We determine the strain along [111] under uniaxial stress at which the uniaxial stress of Si (diamond) reaches 2.832 GPa to within 0.300 GPa, using PBE calculations performed with ABINIT. The available runs are restricted to settings of -1.6, -0.8, +0.8 and +1.6 %.

The search starts at -1.6 % and returns -2.841 GPa. The current value is too low. As more stretching needs more tensile stress, the appropriate next setting is +0.8 %, for which the calculation returned 1.392 GPa. A linear estimate based on the last two runs places the target near +1.62 %. The closest available setting is +1.6 %, which yields 2.756 GPa. The result agrees with the target of 2.832 GPa within the tolerance, which concludes the search.